### Picking a crystal from crystals that contain tin to match a set density

Question: which of these 10 crystals that contain tin reaches a density of 5.383 g/cm³, within 0.300 g/cm³? I answer it by calculating candidates one by one with PET-OMAD-S in UPET. The mean atomic mass of each candidate is already known and listed below.

```json
[
  {"candidate": "IrSn4", "structure": "Ccce", "mean atomic mass (u)": 133},
  {"candidate": "MgZnSnO4", "structure": "Imma", "mean atomic mass (u)": 39},
  {"candidate": "ZrSnPb2O6", "structure": "P4mm", "mean atomic mass (u)": 72},
  {"candidate": "SnSiO4", "structure": "C2", "mean atomic mass (u)": 35},
  {"candidate": "ZnSnO3", "structure": "R-3", "mean atomic mass (u)": 46},
  {"candidate": "Si5Ge4SnC2", "structure": "Pm", "mean atomic mass (u)": 48},
  {"candidate": "Mo6SnPb", "structure": "Pm-3", "mean atomic mass (u)": 113},
  {"candidate": "CuAuSnBi", "structure": "P3m1", "mean atomic mass (u)": 147},
  {"candidate": "SnS", "structure": "P4_2/mmc", "mean atomic mass (u)": 75},
  {"candidate": "Ge2SnTe3", "structure": "Cm", "mean atomic mass (u)": 108}
]
```

Among crystals that contain tin, a higher mean atomic mass has mostly gone with a higher density in earlier results, and this guides my choice.

I begin with ZnSnO3 and get a density of 6.754 g/cm³. Too high. I move to a lower mean atomic mass and choose SnSiO4 (35 u), which gives 3.224 g/cm³. A linear estimate from the last two results gives a mean atomic mass of about 42 u. The closest remaining candidate is MgZnSnO4 (39 u), which yields 5.509 g/cm³. That matches the target of 5.383 g/cm³ within the tolerance, so I stop here.